The goal is the strain along [100] under uniaxial stress at which CoNiPt (Imm2) has a Fermi velocity of 3.20 ×10⁵ m/s, to within 0.01 ×10⁵ m/s. Each run uses vdW-DF-cx in SIESTA. The structures were relaxed beforehand with PBEsol. Only -0.75, 0, +0.75 and +1.5 % are open to calculation.

The first run, at 0 %, gives 3.23 ×10⁵ m/s. The value is too high. One run cannot tell the direction. We try +1.5 % next and get 3.15 ×10⁵ m/s.

A linear estimate from the last two points gives about +0.56 %. We run the closest available setting, +0.75 %, and get 3.19 ×10⁵ m/s. This is within the tolerance. The search ends.

Here are all the runs, in the order they were done.

| strain (%) | mean Fermi velocity (×10⁵ m/s) |
|---|---|
| 0 | 3.23 |
| 1.5 | 3.15 |
| 0.75 | 3.19 |